The aim is to identify, among 10 crystals that contain silicon, a crystal with a density of 4.4 g/cm³ within 0.3 g/cm³, calculating the density of one candidate after another with LDA in SIESTA. The mean atomic mass of every candidate is already known and is listed below.

| candidate | mean atomic mass (u) |
|---|---|
| HfSi2SnO8 (I-4m2) | 40.1 |
| HfWSi (P3m1) | 130.1 |
| SiGe (NiAs type) | 50.4 |
| SiSn2O2 (I-4m2) | 59.5 |
| Zr2TiTa5Si4 (Cmm2) | 104.0 |
| BeSiAs2 (R3m) | 46.7 |
| CaSi2 (I4_1/amd) | 32.1 |
| Co3PdSi4 (R3) | 49.4 |
| LiNi2Si (Heusler) | 38.1 |
| Si4GeC3 (Pmm2) | 27.6 |

Within crystals that contain silicon, previous results suggest that a higher mean atomic mass usually comes with a higher density, so the mean atomic mass serves as a guide.

The search opens with SiGe, for which the result is 4.8 g/cm³. Since the result lies above the target, the next candidate should have a lower mean atomic mass. The crystal BeSiAs2, with 46.7 u, gives 4.2 g/cm³. With this the result falls inside the tolerance, which identifies the crystal that was looked for.